Screening of crystals of space group P4mm that contain platinum for elastic constant C13

The search seeks, among 12 crystals of space group P4mm that contain platinum, one with an elastic constant C13 of 153.65 GPa to within 3.00 GPa, calculating each candidate in turn with PBEsol in the unnamed plane-wave code.

Earlier calculations give the following formation energies for the candidates.

| candidate | formation energy (eV/atom) |
|---|---|
| TaAlCoPt | −0.641 |
| Cu2AgPt | −0.009 |
| Cu2PtRh | −0.006 |
| Al3NiPtRh | −0.890 |
| TiAlPt2 | −0.844 |
| PtRhMo2 | −0.172 |
| Al3NiPtIr | −0.842 |
| Al3NiPtRu | −0.797 |
| CuPtIrRu | −0.030 |
| TiNbPtRu | −0.599 |
| PtRhRu2 | −0.005 |
| Al3PtRhRu | −0.950 |

Earlier results for crystals of space group P4mm that contain platinum show that those with a higher formation energy mostly have a higher elastic constant C13, which guides the choice of candidates.

1. For TiAlPt2, the first candidate, the elastic constant C13 comes out as 131.09 GPa.
2. Since the value is too low, TaAlCoPt follows, with its higher formation energy of −0.641 eV/atom. The result is 172.36 GPa.
3. A straight line through the last two results puts the target at a formation energy of about −0.733 eV/atom. Of those left, Al3NiPtRu comes nearest (−0.797 eV/atom) and gives 131.72 GPa.

No untried candidate has a formation energy between −0.797 eV/atom and −0.641 eV/atom, the interval in which the sought crystal is expected to lie according to the results so far and the rule guiding the search. The search therefore closed with TaAlCoPt as the closest case, at 172.36 GPa.